# Search over pressure for a target lattice parameter a of TlBiS2 (R-3m)

The target was a lattice parameter a of 4.033 Å for TlBiS2 (R-3m), with a tolerance of 0.004 Å, and the setting to find was the pressure. All runs used r2SCAN in VASP. The calculations could only be run at 0, 1, 2 and 4 GPa.

Starting at 0 GPa, I got 4.121 Å. The result so far was too high, and pressure usually shortens the lattice parameters. That pointed to 1 GPa as the next setting, which gave 4.096 Å. From a linear estimate based on the last two runs, the target lay at about 3.5 GPa. I used 4 GPa, the nearest setting available, and got 4.032 Å. At 4 GPa the result was 4.032 Å, which met the target of 4.033 Å. That made three runs altogether.

Here are all the runs described above, in the order I ran them:

| pressure (GPa) | a (Å) |
|---|---|
| 0 | 4.121 |
| 1 | 4.096 |
| 4 | 4.032 |